Finding the biaxial strain in the (001) plane at which Ba2TiSnO6 (Fm-3m) reaches a chosen minimum direct gap

The aim here is to find the biaxial strain in the (001) plane at which the minimum direct gap of Ba2TiSnO6 (Fm-3m) reaches 3.111 eV, within 0.010 eV. This is done with calculations using PBEsol in VASP 6.6.1. No settings other than -0.8, 0, +0.8 and +1.6 % can be used in the calculations.

The search starts at 0 %, where the result is 3.033 eV. The value is below the target. Since a single run does not show the direction, a second run at -0.8 % is needed, and it gives 3.108 eV. This meets the target of 3.111 eV within the tolerance, and the search ends.